**Which of the films with (110) faces that contain nickel has the wanted density of states near the Fermi level**

Which of 9 films with (110) faces that contain nickel has a density of states near the Fermi level of 0.585 states/eV per atom, within 0.020 states/eV per atom? The density of states near the Fermi level is calculated for one candidate at a time with r2SCAN in the unnamed code. The mean nearest-neighbour distance of each candidate is known from earlier calculations. The table lists it.

| candidate | crystal structure | film | mean nearest-neighbour distance (Å) |
|---|---|---|---|
| MnAl2Ni(110) | P4/mmm | 7.9 Å | 2.47 |
| Al2InNi3Cu3(110) | – | 12 Å, In at the surface | 2.43 |
| Sc5NiAg4(110) | P4/mmm | 9.3 Å | 2.76 |
| FeNi(110) | P4/mmm | 5.2 Å | 2.47 |
| Ta2Ni3(110) | P4/nmm | 8.9 Å | 2.48 |
| LiNi2Sn(110) | Heusler | 6.4 Å | 2.45 |
| Al2Ni3Sn(110) | – | 12 Å, Sn at the surface | 2.46 |
| CoNiSi4(110) | C2/m | 10.8 Å | 2.28 |
| Al5Ni2PtRu2(110) | P4/mmm | 8.5 Å | 2.48 |

In films with (110) faces that contain nickel, mean nearest-neighbour distance and density of states near the Fermi level mostly rise together, according to earlier results. So a larger mean nearest-neighbour distance points to a higher density of states near the Fermi level. This guides the choice. The search starts with CoNiSi4(110). The result is 0.388 states/eV per atom. Since this falls short of the target, the search moves to a larger mean nearest-neighbour distance. Al2InNi3Cu3(110) has 2.43 Å and gives 0.447 states/eV per atom. This is below the target. A candidate with a larger mean nearest-neighbour distance is needed, and Ta2Ni3(110) (2.48 Å) is chosen. It gives 0.578 states/eV per atom. This crystal matches the target. The search ends after three runs.